# Finding the biaxial strain in its plane that gives Cr3InCl4O4 (single layer) the wanted effective hole mass

The question here is at which biaxial strain in its plane the effective hole mass of Cr3InCl4O4 (single layer) reaches 0.778 mₑ, within 0.007 mₑ. I answer it with calculations using PBEsol in GPAW 26.7.0. The setup allows runs at -1.5, -0.75, 0, +0.75 and +1.5 %, with no settings in between or beyond these.

The run at 0 % comes out at 0.816 mₑ.

The result lies above the target, and the direction is not yet known. A run at -1.5 % gives 0.754 mₑ.

A linear estimate from the last two points puts the target near -0.92 %. I run at -0.75 %, the closest setting, and get 0.782 mₑ.

This lies within the tolerance of the target, so the search ends here.